Selecting from crystals of space group R3 by target exciton binding energy

The aim is to find, among 8 crystals of space group R3, one with an exciton binding energy of 1.2 eV, to within 0.1 eV. The exciton binding energy is calculated with HSE06+BSE in VASP, one candidate at a time. The geometries used were relaxed with HSE06 in advance.

The energy of the first bright exciton of each candidate, from earlier calculations, is listed below.

```
candidate   first bright exciton (eV)
HfTiZn2O6                         4.2
LiTaNbAgO6                        3.4
ZrTiZn2O6                         4.3
TiZn2GeO6                         4.0
TiZn2SnO6                         4.1
LiTa2AgO6                         3.6
Mg2HfTiO6                         4.5
LiNb2AgO6                         3.4
```

Among crystals of space group R3, a higher energy of the first bright exciton has mostly gone with a larger exciton binding energy in earlier results. The choice follows this. The search starts with ZrTiZn2O6, which gives 0.9 eV. As the value is below the target, Mg2HfTiO6 is chosen next for its higher energy of the first bright exciton of 4.5 eV. It yields 1.2 eV. This crystal is the one sought, and the search ends.